Calculations with PBE in VASP were made to find at which biaxial strain in the (001) plane the density of FeNiPdPt (Cmmm) would come to 12.49 g/cm³, with a tolerance of 0.02 g/cm³. Only the settings -0.75, 0, +0.75 and +1.5 % were open to calculation.

A first run was made at 0 %. It gave 12.62 g/cm³. The value obtained so far was too high. Since stretching a crystal usually lowers its density, the next run used +0.75 %, which gave 12.50 g/cm³. Since the value was within the tolerance, the search concluded, having required two runs in all.